Goal: find the biaxial strain in the (001) plane at which ZrTi2VC4 (C2/m) has a density of 5.824 g/cm³, give or take 0.020 g/cm³. Method: LDA in SIESTA 5.4.2. For this check, the available settings are -3.6, -2.4, -1.2 and 0 %, so the answer has to come from one of those.

The first calculation, at -3.6 %, gives 6.141 g/cm³. The value so far is too high. Since stretching a crystal usually lowers its density, the next run goes to -1.2 %, which gives 5.936 g/cm³. The last two runs, joined by a straight line, hit the target at roughly +0.1 %. 0 % is the nearest setting I can use, and it gives 5.835 g/cm³. Good enough. The search ends here, after three runs in total.